The search covers 15 crystals that contain bismuth, looking for a band gap of 1.324 eV within 0.200 eV. I calculated the band gap for one candidate at a time, with HSE06 in VASP 6.6.1. The structures were not relaxed with the same method. That step had been done with PBEsol beforehand. The mean atomic mass of every candidate was known beforehand. Here it is:

```
candidate           structure  mean atomic mass (u)
Cs2AgBiF6               Fm-3m                    70
PbBiO3       cubic perovskite                    93
Ag3BiSe4                 C2/m                   106
BaLiBi                  P-6m2                   118
LiCr4BiO8               I-4m2                    39
Ca4BiSbO                 I4mm                    72
ScAlBi2O6                 R3m                    59
ScInBi2O6                 R-3                    67
Ba6LiBiN2               P-6m2                   107
CdSnBiP                   R3m                   118
YBiH2O4                    Pm                    45
ZnSn5BiAsP2              Amm2                   100
KBiO3        cubic perovskite                    59
CaMg2BiP                 P3m1                    66
TiCdBi2                   R3m                   145
```

Among crystals that contain bismuth, a higher mean atomic mass has mostly gone with a smaller band gap in earlier results. I used that to guide the choice.

The search begins with ScAlBi2O6. Its band gap is 3.945 eV.

That is too high, so the next candidate should have a higher mean atomic mass: Ag3BiSe4, with a mean atomic mass of 106 u. It gives 0.000 eV.

From a linear estimate based on the last two results, a mean atomic mass of about 90 u is needed. Among the remaining crystals PbBiO3, at 93 u, is nearest to that. It gives 0.000 eV.

Too low, so the next choice is a crystal whose mean atomic mass is lower. That is Cs2AgBiF6, at 70 u, and it comes out at 4.250 eV.

The result is above the target. I therefore moved to a crystal with a higher mean atomic mass, namely Ca4BiSbO (72 u), which gives 1.514 eV.

That is close enough to 1.324 eV, so the search stops with this crystal.